The aim is to find the biaxial strain in the (001) plane at which the mean nearest-neighbour distance of GaAs (zinc blende) reaches 2.496 Å, within 0.002 Å. Calculations with PBE+D3(BJ) in CP2K are used to answer this. Because the runs were restricted to -1.5, 0, +1.5 and +3 %, intermediate settings are not considered here.

The first run, at 0 %, gives 2.469 Å. Given that stretching a crystal usually moves its atoms apart, and that the present value is too low, the setting +3 % follows. Its result is 2.496 Å. The result is close enough to the target value of 2.496 Å, so the search ends after two runs.